### Screening crystals with the half-Heusler structure that contain fluorine by electronic permittivity

The aim is to find, among 8 crystals with the half-Heusler structure that contain fluorine, a crystal whose electronic permittivity is 10.87 within 0.20. We use PBEsol in VASP and calculate one candidate at a time. The table below lists the band gap of each candidate, taken from earlier calculations.

| candidate | band gap (eV) |
|---|---|
| LaOF | 4.9 |
| SrHF | 4.4 |
| ZrNF | 3.2 |
| MgHF | 4.1 |
| HfNF | 3.9 |
| TiNF | 1.5 |
| BaHF | 3.6 |
| CaHF | 4.5 |

The choice is guided by a trend seen in earlier results for crystals with the half-Heusler structure that contain fluorine: a larger band gap mostly means a lower electronic permittivity.

We start with CaHF, which gives 2.93. We need a higher value, so we choose TiNF with its smaller band gap of 1.5 eV. It gives 10.75. So this is the crystal that matches the target of 10.87, and the search ends.